Candidates are calculated one after another until one has a minimum direct gap of 4.7 eV, within 0.1 eV. The pool holds 10 crystals that contain nitrogen. The method is PBE in ABINIT 10.8.3. The mean atomic mass of each candidate is already known. The table lists it.

```
candidate   structure  mean atomic mass (u)
AlGa2N3          P3m1                 34.74
Ga5InN6          P2/m                 45.62
Ge5SnN8         F-43m                 42.42
Al2InBN4         P3m1                 29.45
YAl3N4           Cmmm                 28.23
Si3N4            P31c                 20.04
Ba2Ti2N3F3      P-4m2                 46.94
Sc5Al3N8         P3m1                 26.11
ScGa2InN4        P3m1                 44.41
Y6ScGaN8         C2/m                 47.51
```

This search draws on earlier results for crystals that contain nitrogen. In those, the minimum direct gap was mostly smaller when the mean atomic mass was higher. The next candidate is chosen accordingly. The search starts with ScGa2InN4. The result is 1.1 eV. The target is higher. Hence Si3N4 is tried, whose mean atomic mass is lower at 20.04 u. Its value is 4.7 eV. With this result the search is complete after two runs. This crystal is the answer.